Adjustment of the volume per atom of VB2 (P6/mmm) by variation of the pressure

Sought is the pressure at which VB2 (P6/mmm) has a volume per atom of 7.41 Å³ (within 0.02 Å³). Calculations with LDA in SIESTA are used for this. Only the settings 0, 5, 10 and 15 GPa can be used for the runs.

The first run is made at 10 GPa, and 7.34 Å³ is obtained. Because pressure lowers the volume per atom, a value that is too low indicates on which side the next setting should lie. The setting 0 GPa was taken and yielded 7.57 Å³. About 7.0 GPa is obtained as a linear estimate from the last two runs. 5 GPa is the nearest setting available, and 7.45 Å³ is found there. The target of 7.41 Å³ could not be met within the tolerance. It lies between the results for 5 GPa and 10 GPa, two neighbouring settings, of which 5 GPa comes closer with 7.45 Å³. Interpolating linearly between the two results, 7.41 Å³ is reached at about 6.8 GPa.